### Finding the biaxial strain in the (0001) plane that gives WMoSe4 (P-3m1) a target minimum direct gap

For WMoSe4 (P-3m1), we search for the biaxial strain in the (0001) plane that gives a minimum direct gap of 0.919 eV within 0.020 eV, using PBE+D3(BJ) in VASP. For this question, the data set offers runs at 0, +1.5, +3 and +4.5 % and nowhere else.

The first run, at 0 %, gives 1.316 eV. A value that is too high at the outermost setting leaves only one direction open. The search therefore tries +1.5 % next and obtains 1.169 eV.

A straight line through the two latest runs hits the target at roughly +4.1 %. At +4.5 %, the nearest available setting, the result is 0.923 eV. At +4.5 %, with 0.923 eV, the search reaches its target of 0.919 eV. It takes three runs.